# Search over biaxial strain in the (001) plane for a chosen band gap of Al4Bi2O9 (Pbam)

At which biaxial strain in the (001) plane does the band gap of Al4Bi2O9 (Pbam) come to 2.60 eV, within 0.01 eV? Calculations with PBEsol in VASP answer this. At present, the runs are limited to -2.25, -1.5, -0.75 and 0 %.

The search opens with a run at 0 %, which gives 2.68 eV. With the first run at an extreme setting and a result above the target, there is no room to go further out. The search continues with −0.75 % and obtains 2.64 eV. A straight line through the last two runs reaches the target at about −1.50 %. The nearest available setting is −1.5 %, which gives 2.59 eV. Since this lies within the tolerance of the target, no further runs are needed.

The table below lists every run described above, in the order in which they were made.

| strain (%) | band gap (eV) |
|---|---|
| 0 | 2.68 |
| −0.75 | 2.64 |
| −1.5 | 2.59 |